## Target minimum direct gap in crystals that contain silicon

Which of 16 crystals that contain silicon has a minimum direct gap within 0.2 eV of 3.8 eV? Candidates are calculated one by one with SCAN in VASP. Geometries come from a prior relaxation with PBEsol.

The candidates and their known mean atomic mass are as follows.

| candidate | mean atomic mass (u) |
|---|---|
| TiSiO4 (Pmc2_1) | 23.3 |
| Ca2Si (Pnma) | 36.1 |
| HfSi2O6 (C222) | 36.7 |
| MgSiN2 (I-42d) | 20.1 |
| SiGe (Imm2) | 50.4 |
| SiGe (P-6m2) | 50.4 |
| Si2Ge3SnN8 (Imm2) | 36.1 |
| ZrPtSi (half-Heusler) | 104.8 |
| Mg2SiGeO6 (R3) | 24.5 |
| SiGeO4 (I4_1md) | 27.5 |
| HfSi2N4 (Cc) | 41.5 |
| Mg2SiSnN4 (I-4) | 31.4 |
| Ge2SiN4 (P2_1/m) | 32.8 |
| CaSiO3 (R-3c) | 23.2 |
| Si3GeSn2 (Imm2) | 65.7 |
| ZnSiN2 (P3m1) | 30.4 |

The candidates are crystals that contain silicon. For such crystals that contain silicon, earlier results link a higher mean atomic mass with a smaller minimum direct gap in most cases. The choice relies on this link.

The first candidate is CaSiO3, with a minimum direct gap of 4.4 eV. The value exceeds the target, so the search moves to a higher mean atomic mass. Mg2SiSnN4, at 31.4 u, gives 2.9 eV. On a linear estimate, the target corresponds to a mean atomic mass of about 26.5 u. Among the candidates not yet tried, SiGeO4 is closest with 27.5 u. Its result is 3.7 eV. The result matches the target of 3.8 eV within the tolerance, so this crystal is the one sought.